We calculate the maximum gap near the Fermi level of 11 tin-doped crystals that contain oxygen one by one with PBEsol in the unnamed code until one reaches 3.10 eV within 0.09 eV. The following table collects the distance to the site's neighbours of the candidates from earlier calculations.

```
candidate  crystal structure                      defect  mean distance to neighbours (Å)
YTaO4                   P2/c  Sn-doped, cell of 24 atoms                            2.095
AlGa3O6                   Cm  Sn-doped, cell of 30 atoms                            2.019
In2SiGeO7                 Cm  Sn-doped, cell of 44 atoms                            1.948
Sc2AlGaO6                 R3  Sn-doped, cell of 40 atoms                            2.194
Y2O3                    C2/m  Sn-doped, cell of 30 atoms                            2.438
MgGaInO4                 R3m  Sn-doped, cell of 28 atoms                            2.141
Sc2Ge2O7                C2/m  Sn-doped, cell of 33 atoms                            1.948
GeO2                P4_12_12  Sn-doped, cell of 24 atoms                            1.947
Sc2O3                   C2/m  Sn-doped, cell of 30 atoms                            2.119
Cu2O                   Pn-3m  Sn-doped, cell of 24 atoms                            2.267
ScAlIn2O6                 R3  Sn-doped, cell of 40 atoms                            2.096
```

Earlier results for tin-doped crystals that contain oxygen show that those with a larger distance to the site's neighbours mostly have a smaller maximum gap near the Fermi level, and this guides the choice.

For Sn-doped Cu2O, the first candidate, we get 0.44 eV.

To bring the value up, we take Sn-doped GeO2, a crystal with a smaller distance to the site's neighbours of 1.947 Å. The result is 3.05 eV.

This crystal is the one the search looks for, so it ends here.